I want to find which of 13 films with (100) faces has an electron affinity of 1.953 eV, within 0.100 eV. I calculate the electron affinity for one candidate at a time with PW91 in SIESTA. The structures are not relaxed at this level. I took them from a PBEsol relaxation done beforehand. Listing the band gap of each candidate, taken from calculations done before:

<table>
<tr><th>candidate</th><th>crystal structure</th><th>film</th><th>band gap (eV)</th></tr>
<tr><td>CsRbSe(100)</td><td>P4/nmm</td><td>5.7 Å</td><td>2.018</td></tr>
<tr><td>Sc3Ga2N5(100)</td><td>C2/m</td><td>13.5 Å</td><td>0.836</td></tr>
<tr><td>MgGeN2(100)</td><td>Pna2_1</td><td>5.5 Å</td><td>1.568</td></tr>
<tr><td>HfO2(100)</td><td>–</td><td>7 Å, O at the surface</td><td>3.734</td></tr>
<tr><td>ZrO2(100)</td><td>P4_2/nmc</td><td>10.8 Å</td><td>3.401</td></tr>
<tr><td>Ga2O3(100)</td><td>C2/m</td><td>6.0 Å</td><td>2.214</td></tr>
<tr><td>GaIn4Sb5(100)</td><td>Imm2</td><td>4.6 Å</td><td>1.154</td></tr>
<tr><td>In3SbAs2(100)</td><td>I-4m2</td><td>8.9 Å</td><td>0.784</td></tr>
<tr><td>MgZnO2(100)</td><td>Pmn2_1</td><td>8.2 Å</td><td>2.325</td></tr>
<tr><td>Al3Ga2Sb5(100)</td><td>C2</td><td>9.7 Å</td><td>0.539</td></tr>
<tr><td>In2O3(100)</td><td>C2/m</td><td>5.8 Å</td><td>0.836</td></tr>
<tr><td>YSc2InN4(100)</td><td>I-4m2</td><td>6.9 Å</td><td>0.885</td></tr>
<tr><td>SrZrO3(100)</td><td>Pnma</td><td>11.6 Å</td><td>3.583</td></tr>
</table>

I go by a trend among films with (100) faces: a larger band gap usually comes with a smaller electron affinity. The first candidate is In2O3(100), and its electron affinity comes out as 5.519 eV. Too high. I moved to HfO2(100), whose band gap is larger (3.734 eV), and got 1.967 eV. That matches 1.953 eV within tolerance, so I have my crystal.